This search runs through 9 crystals of space group R-3m one by one. It stops at a density of 4.268 g/cm³, within 0.200 g/cm³. All calculations use PET-OMat-S in UPET 0.3.1.

Below, each candidate appears with its known mean atomic mass.

```
candidate  mean atomic mass (u)
CaMnI2F2                     64
LuRuS2                       85
CoCu4                        63
Al2Cu5Ag                     60
CoPtSi4                      61
Ba3Mn2O8                     50
Au4Pt                       197
Ga4C3                        45
Sc3Al2N5                     26
```

Among crystals of space group R-3m, a higher mean atomic mass mostly goes with a higher density. Earlier results show this. The choice of candidate follows it. First up: Ga4C3, with a calculated density of 5.882 g/cm³. That is too high. The next candidate has a lower mean atomic mass: Sc3Al2N5, at 26 u. It gives 4.175 g/cm³. This is the crystal sought. The search ends after two runs.